### Matching a chosen formation energy within a set of crystals that contain silver

Which of these 12 crystals that contain silver reaches a formation energy of −0.50 eV/atom, to within 0.02 eV/atom? To find out, we run MS2 calculations in GPAW, one crystal after another.

The table below lists the mean nearest-neighbour distance of each candidate, taken from earlier calculations.

| candidate | structure | mean nearest-neighbour distance (Å) |
|---|---|---|
| MgAg | CsCl type | 2.8517 |
| Ag3BrCl2 | P-6m2 | 2.7937 |
| Na2InAgP2 | P-4m2 | 2.7635 |
| AgPd | WC type | 2.7883 |
| LiAg | CsCl type | 2.7061 |
| CuAgI2 | P-4m2 | 2.6592 |
| LaAg | CsCl type | 3.2779 |
| AgAu | R-3m | 2.8749 |
| Mg2AgRh | Heusler | 2.7522 |
| AlGaAg2S4 | I-4 | 2.3404 |
| AlGaAg2Te4 | I-4 | 2.6593 |
| Ag3Cl2F | I4/mmm | 2.4509 |

In earlier results for crystals that contain silver, the formation energy was mostly higher where the mean nearest-neighbour distance was larger. We use that to pick the next candidate.

1. We start with CuAgI2, which gives −0.17 eV/atom.
2. Above target. Going to a smaller mean nearest-neighbour distance, we calculate AlGaAg2S4 (2.3404 Å) and get −0.65 eV/atom.
3. Drawing a straight line through the two latest results, we expect the target near a mean nearest-neighbour distance of 2.4400 Å. The closest remaining candidate is Ag3Cl2F (2.4509 Å), which gives −0.50 eV/atom.

This crystal meets the target within the tolerance. The search took three runs in total.